The aim here is to find the pressure at which Ga2O3 (R-3c) has a mean nearest-neighbour distance of 1.9463 Å, give or take 0.0020 Å, using calculations with PBE in GPAW. Any answer has to come from a short list, since runs are available at 0, 3, 6 and 12 GPa and nowhere in between.

At 0 GPa, the starting point, the result is 1.9778 Å.

At this point the value is too high. It is well established that pressure usually brings the atoms closer together, so 3 GPa is the sensible next step. It gives 1.9689 Å.

On a straight line through the last two points, the target falls at about 10.6 GPa. The closest setting we can use is 12 GPa, and it yields 1.9454 Å.

The result is within the tolerance, so the search finishes after three runs.